Among 13 crystals of space group P3m1, the search looks for one with a minimum optical phonon frequency of 22.71 cm⁻¹, within 4.00 cm⁻¹. Each candidate is calculated separately with PBEsol in VASP. Earlier calculations give the volume per atom of each candidate, listed below.

```
candidate,volume per atom (Å³)
AlSbP2,25.270
Mg2Zn2TeS3,23.025
YZnAgP2,18.663
YGaO3,12.351
ZnHg2Te2S,29.136
Al2GaPN2,13.614
Hf2NbC2N,11.569
CoNiRu,11.548
AlB3AsP3,14.041
In6AsP5,25.846
Mg3HgTe2S2,27.972
HfTiSO,12.979
ZrTa3Al2C2,14.740
```

Earlier results for crystals of space group P3m1 show that those with a larger volume per atom mostly have a lower minimum optical phonon frequency. The search uses this to choose the next candidate.

Calculation of CoNiRu comes first and gives 123.80 cm⁻¹. Since the value is above the target, a crystal with a larger volume per atom is chosen next. This is In6AsP5, at 25.846 Å³, and it gives 33.69 cm⁻¹. From the last two results, a linear estimate puts the target at about 27.588 Å³ in volume per atom. Among those left, Mg3HgTe2S2 is nearest at 27.972 Å³, and its result is 21.35 cm⁻¹. The value meets the target 22.71 cm⁻¹ within the tolerance, so this crystal is the result of the search.